# Tuning the strain normal to the plane of AlGaAsN (P3m1) by biaxial strain in the (0001) plane

This entry seeks the biaxial strain in the (0001) plane at which AlGaAsN (P3m1) has a strain normal to the plane of −0.486 %. A deviation of 0.100 % is accepted. The runs use PET-MAD-S 1.6 in UPET 0.3.1. Runs are available only at the following settings: -1.6, -0.8, +0.8 and +1.6 %.

A first calculation at −0.8 % yields 0.493 %. It is known that a crystal that is stretched in a plane usually gets thinner across it. The value reached so far is too high. The next run therefore uses +1.6 %. Its result is −0.898 %. Drawing a straight line through the last two results gives about +0.89 %. The closest setting available is +0.8 %. It yields −0.461 %. This value counts as a match for the target of −0.486 %. The search ends here.